This entry follows a search through 13 sheets that contain gallium for a band gap of 0.9 eV, within 0.1 eV. Each candidate is calculated in turn with PBE+D3(BJ), using GPAW.

Earlier calculations give the mean nearest-neighbour distance of each candidate, listed below.

```
candidate                         form  mean nearest-neighbour distance (Å)
Ga3InSe2S2                single layer                                 2.42
AlGaIn2Te2Se2             single layer                                 2.58
Ga8Se5S3                      2 layers                                 2.41
Ga5InTe6                  single layer                                 2.59
GaTeCl                    single layer                                 2.36
GaIn2Te4                  single layer                                 2.77
Ga2In4TeSe5               single layer                                 2.60
GaInTe2        turned 180°, Te over In                                 2.69
Ga3TeSe2                  single layer                                 2.50
GaSbTeSe2                     3 layers                                 2.76
LiGaCl4                       2 layers                                 2.39
GaAuS2                    single layer                                 2.37
Ga4Te2SeS                     3 layers                                 2.48
```

Among sheets that contain gallium, a larger mean nearest-neighbour distance has mostly gone with a smaller band gap in earlier results, and the search uses that as a guide.

The search begins with GaSbTeSe2, at 0.0 eV.

Since that is too low, we pick Ga2In4TeSe5, whose mean nearest-neighbour distance is smaller at 2.60 Å. Its result is 1.1 eV.

Too high. We move to a larger mean nearest-neighbour distance and try GaInTe2 (2.69 Å), which gives 0.8 eV.

That fits, so the search stops with this crystal.